We sought which of 11 crystals that contain germanium has a density of 4.630 g/cm³, within 0.090 g/cm³, calculating the density one candidate at a time with PBE in the unnamed code. The following table lists the mean atomic mass, already known, for each of the candidates.

```json
[
  {"candidate": "ZnGeSb2", "structure": "R3m", "mean atomic mass (u)": 95.38},
  {"candidate": "Si3GeO8", "structure": "Pmm2", "mean atomic mass (u)": 23.74},
  {"candidate": "Ge2Bi2Te5", "structure": "Cm", "mean atomic mass (u)": 133.47},
  {"candidate": "Ni3Pt5Si7Ge", "structure": "Pm", "mean atomic mass (u)": 88.79},
  {"candidate": "Ta2SiGe4Pb", "structure": "P-42m", "mean atomic mass (u)": 110.96},
  {"candidate": "Ge3SnC4", "structure": "C2/m", "mean atomic mass (u)": 48.08},
  {"candidate": "Y2GeSnO7", "structure": "Cm", "mean atomic mass (u)": 43.74},
  {"candidate": "GeSb2Se4", "structure": "R-3m", "mean atomic mass (u)": 90.29},
  {"candidate": "Si4GeSn", "structure": "P3m1", "mean atomic mass (u)": 50.61},
  {"candidate": "MgZnGe4O10", "structure": "Amm2", "mean atomic mass (u)": 33.76},
  {"candidate": "GeSnO4", "structure": "P2_1/c", "mean atomic mass (u)": 42.56}
]
```

The choice among the candidates is guided by earlier results for crystals that contain germanium, in which a higher mean atomic mass mostly came with a higher density.

For the first candidate, Ni3Pt5Si7Ge, the calculation gives 10.214 g/cm³.

The value lies above the target, and the next candidate, MgZnGe4O10, has a lower mean atomic mass of 33.76 u. It yields 5.048 g/cm³.

On a linear estimate, the target should be met at a mean atomic mass near 29.31 u. Si3GeO8, with a mean atomic mass of 23.74 u, is the nearest of the remaining crystals and gives 4.660 g/cm³.

With this result, the search has found the crystal it was looking for, after three runs.